## The band gap of crystals of three elements: locating a chosen value

Among 12 crystals of three elements, the aim is to find one with a band gap of 4.560 eV, within 0.200 eV, by calculating the band gap with HSE06@PBE in GPAW for one candidate after another. Structural relaxation preceded these calculations and was done with PBE.

Listed below is the mean atomic mass of every candidate, which is known in advance.

```
candidate                  mean atomic mass (u)
AlGa6N7 (C2/m)                               39
Zr3GeO8 (P-4m2)                              40
In2PCl (Pmn2_1)                              74
SrZrO3 (cubic perovskite)                    45
LiSbTe2 (R3m)                                96
LiRuF6 (R-3)                                 28
CsPt2Se3 (R-3m)                             127
Al2CO (P-6m2)                                20
NaLiO (P6_3/mmc)                             15
Mg4CdO5 (R-3m)                               29
Si3GeO8 (C2/m)                               24
Ge2Se3S (P1)                                 69
```

Among crystals of three elements, a higher mean atomic mass has mostly gone with a smaller band gap in earlier results, and this guides the search. First comes LiSbTe2, with a band gap of 0.608 eV. The value falls short, so the choice falls on a lower mean atomic mass: NaLiO (15 u) yields 4.467 eV. Since this is within the tolerance of the target value, this crystal is the one that was looked for, found after two runs.